Cu2HgGeS4 (I-42m): choice of biaxial strain in the (110) plane for a target mean nearest-neighbour distance

The target is a mean nearest-neighbour distance of 2.286 Å for Cu2HgGeS4 (I-42m), with a tolerance of 0.001 Å. The setting varied is biaxial strain in the (110) plane. Each run is an HSE06 calculation in the unnamed plane-wave code. Only -3, -2, -1 and 0 % can be used as settings.

The first run, at 0 %, gives 2.303 Å. A value that is too high calls for a change of setting. It is known that stretching a crystal usually moves its atoms apart. This points to -2 %. With -2 %, the value is 2.286 Å. The target is met at -2 %, where the value is 2.286 Å.